Among 12 films with (100) faces, we want the one that reaches an ionisation energy of 6.21 eV, within 0.10 eV. We compute the ionisation energy with PBE+D3(BJ) in VASP 6.6.1, one crystal after another. We don't relax the structures in these runs. That step uses PBEsol, a different method, and happens first. From earlier calculations we already have the band gap of each candidate, and we put them in a table.

```
candidate        crystal structure                     film  band gap (eV)
InAgSe2(100)                P4/nmm                    7.9 Å           0.16
Al2BSbAs2(100)                Imm2                    3.9 Å           1.56
KC(100)                       Immm                    7.0 Å           2.78
BaZnAsF(100)                P4/nmm                    6.3 Å           0.65
AlIn2As3(100)                 Imm2                    6.3 Å           0.40
Be2Cd3TeS4(100)              I-4m2                    7.7 Å           0.71
SiGeO4(100)                   Cmmm                   12.1 Å           2.88
Rb2CdCl4(100)               I4/mmm                   13.0 Å           3.21
LiCuS2(100)                   Pnnm                   11.7 Å           0.65
BeO(100)                  P4_2/mnm                   11.5 Å           5.84
MgZnGe3O8(100)                   –  10 Å, Zn at the surface           3.14
Li3SbO4(100)                I4/mmm                   10.4 Å           1.78
```

For films with (100) faces, earlier results tell us something useful: when the band gap is larger, the ionisation energy is mostly higher too. So we let the band gap steer the search. We start with AlIn2As3(100), and its ionisation energy comes out at 5.03 eV. Too low. We move to a larger band gap and take Li3SbO4(100), whose band gap is 1.78 eV. It gives 5.76 eV. The linear estimate from our last two results points to a band gap of about 2.63 eV. We take KC(100), nearest at 2.78 eV, and get 3.83 eV. The result for KC(100) moves away from the target, against the rule of thumb, so band gap is not all that matters. We keep searching. Since we're below the target, we try BeO(100), with its larger band gap of 5.84 eV. It gives 6.93 eV. The result is above the target, so we go for a smaller band gap. With Rb2CdCl4(100), at 3.21 eV, we get 6.20 eV. That is the one we want, so we stop the search after five runs.